Search over biaxial strain in the (001) plane for a chosen electronic permittivity of PtP2 (Pa-3)

The question for this entry: at which biaxial strain in the (001) plane does the electronic permittivity of PtP2 (Pa-3) reach 19.49, within 0.10? We answer it with PBEsol calculations in VASP. Calculations can be done at -1.5, 0, +1.5 and +3 %, and at no other setting.

At -1.5 % the result is 18.15. The first run sat at one end of the available range and came out too low, so only settings on one side remain. The next run uses 0 % and gives 18.69. Right direction, too small a step. So we continue to +1.5 % and get 19.51. That is close enough to 19.49 to count, so the search ends after three runs. If we interpolate between the runs, the setting for exactly 19.49 comes out near +1.46 %.